# Setting the formation energy of AlGa3P4 (Amm2) by varying the share of Ga replaced by In

Which share of Ga replaced by In gives AlGa3P4 (Amm2) a formation energy of -0.376 eV/atom, within 0.008 eV/atom? We address this with PET-OMAD-S calculations in UPET. Calculations are available only at 0, 33.3, 66.7 and 100 %.

We start at 66.7 %. This gives -0.328 eV/atom. This value is too high. One run does not show the direction, so we try 100 %. It gives -0.280 eV/atom. A linear estimate places the target near 33 %. The closest available setting is 33.3 %. The run gives -0.373 eV/atom. This is within the tolerance, so no further run is needed.